### Searching crystals that contain molybdenum for a given volume per atom

Among 17 crystals that contain molybdenum, we look for one with a volume per atom of 9.59 Å³ ± 0.10 Å³. Candidates are calculated one by one with GFN1-xTB in tblite.

The mean atomic mass of each candidate is already known:

```
candidate   structure  mean atomic mass (u)
W3MoSe3S5          Cm                 87.06
W3MoSe5S3        P3m1                 94.88
W3MoSe4S4       P-6m2                 90.97
WMo3TeS7         P3m1                 68.64
Nb2Mo2Se5S         Pm                 80.46
CaMo6S8           R-3                 58.15
Ti4MoN5          R-3m                 35.75
WMoSe4           Pmmn                 99.28
TaWMo2S8        P-6m2                 67.76
W2Mo2Se7S          Cm                 95.37
W3MoS8          P-6m2                 75.33
WMoS4            C2/m                 68.01
W2Mo2SeS7          Pm                 71.91
ZrMo2S6            Cm                 52.83
W3MoSe3S5          Pm                 87.06
MoSe2             R3m                 84.63
NbWMoS6            Cm                 62.78
```

Earlier results for crystals that contain molybdenum show that those with a higher mean atomic mass mostly have a larger volume per atom. This guides the choice.

W3MoSe5S3 is calculated first and gives 18.27 Å³. Since the value is too high, the next candidate has a lower mean atomic mass: Ti4MoN5, with 35.75 u. Result: 9.59 Å³. The search is over: this is the crystal sought. Total: two runs.